The aim is to find which of 16 crystals of space group R-3m has a density of 7.60 g/cm³, within 0.30 g/cm³. The density is calculated for one candidate at a time, with PBE in CP2K 2026.2.

The table below gives the known mean atomic mass for every candidate.

| candidate | mean atomic mass (u) |
|---|---|
| TiCuO2 | 36 |
| Ta2SiC | 100 |
| CaPbF4 | 54 |
| NaNiO2 | 28 |
| Ni4SiGe | 56 |
| NiPtSi4 | 61 |
| ZrTaGe2 | 104 |
| YScN2 | 40 |
| Nb2SiC | 56 |
| LaPd2Si | 95 |
| Zr3Sn3N8 | 53 |
| CoPtSi4 | 61 |
| AuSbS2 | 96 |
| NiRuSi4 | 45 |
| V2SiC | 35 |
| Hf5C2N3 | 96 |

For crystals of space group R-3m, earlier results link mean atomic mass and density. Those with a higher mean atomic mass mostly have a higher density. This relation guides the choice.

The first candidate, CaPbF4, gives 5.52 g/cm³. Being below the target, this calls for a candidate with a higher mean atomic mass. NiPtSi4, at 61 u, gives 6.75 g/cm³. Since the result is too low, LaPd2Si is chosen next for its higher mean atomic mass of 95 u. It yields 7.65 g/cm³. The target was 7.60 g/cm³, and this result lies within the tolerance. This crystal is therefore the one that was sought.